Which of these 11 crystals that contain tungsten has a formation energy of −2.22 eV/atom, within 0.09 eV/atom? We calculate the formation energy one candidate at a time, using PBEsol in the unnamed plane-wave code. Known mean atomic mass for all candidates:

```
candidate	structure	mean atomic mass (u)
LiWBiO6	Imma	55.08
WMoN2	Pmm2	76.95
W3Mo	Cmmm	161.87
Ti5Ru4W	P4/mmm	82.75
Hf4W2SiGeO16	P-4m2	59.93
Ta2NbW5	I4/mmm	171.75
PtWMo2	P4/mmm	142.71
VWC2	R3m	64.70
Na2WO4	spinel	41.97
NbW2Ge6	C222	99.60
Hf6TaWC8	I4/mmm	95.74
```

The choice follows a trend seen in earlier results. For crystals that contain tungsten, those with a higher mean atomic mass mostly have a higher formation energy.

We start with NbW2Ge6. Result: −0.12 eV/atom. Too high. We choose Na2WO4, with a lower mean atomic mass of 41.97 u. It gives −2.17 eV/atom. This crystal fits the target −2.22 eV/atom. The search ends here, after two runs.